Goal: find the volume per atom at which the pressure of ScPt (CsCl type) reaches -4.8 GPa, within 0.3 GPa. We run LDA calculations in VASP. The only settings we can calculate are 16.834, 16.849, 17.134 and 17.483 Å³.

At 16.849 Å³ the calculation returns 0.7 GPa. The current value is too high. Because a smaller volume means a higher pressure, the search continues with 17.483 Å³ and gets -4.8 GPa. That is within the tolerance. The search takes two runs in total.